Locating a crystal of a given band gap among crystals of space group P3m1

The target is a band gap of 0.69 eV, within 0.03 eV, among 9 crystals of space group P3m1. We evaluate the candidates singly with revPBE+D3(BJ) in GPAW 26.7.0. We take the crystal structures as relaxed with PBE+D3(BJ) and do not relax them again. The following table lists the mean atomic mass, known beforehand for every candidate.

```
candidate   mean atomic mass (u)
In3B5Sb8                      86
BiSb2Se3                     115
Sn2SeS3                       69
Ga2In2SeS3                    68
AgAuBr2                      116
In2SeS                        85
BiSb2S3                       91
Al3B5Sb8                      69
GaIn3Se3S                     85
```

Among crystals of space group P3m1, a higher mean atomic mass mostly goes with a smaller band gap, according to earlier results. The search uses this to pick the next candidate.

The search starts with BiSb2Se3 and yields 0.00 eV. The result falls short of the target. We therefore pick In2SeS, whose mean atomic mass is lower at 85 u, and obtain 0.58 eV. Since the value lies below the target, we choose a lower mean atomic mass and calculate Sn2SeS3 (69 u), which gives 0.68 eV. It is the crystal the search is after, so no further candidate is checked.